Which strain along [010] under uniaxial stress gives In2Ge2O7 (C2/m) a volume per atom of 13.098 Å³, within 0.008 Å³? To find out, we calculate the volume per atom with PBEsol in VASP 6.6.1 at several settings. Only the settings -2, -1, 0, +1 and +2 % are open to calculation, and no values in between can be tried.

Our first calculation is made at 0 %. It gives 13.021 Å³.
So far the value is too low. Physics gives a clear hint here: stretching a crystal usually gives it more volume. Following that hint, we move to +2 % and obtain 13.100 Å³.
This result lies within the tolerance, which completes the search.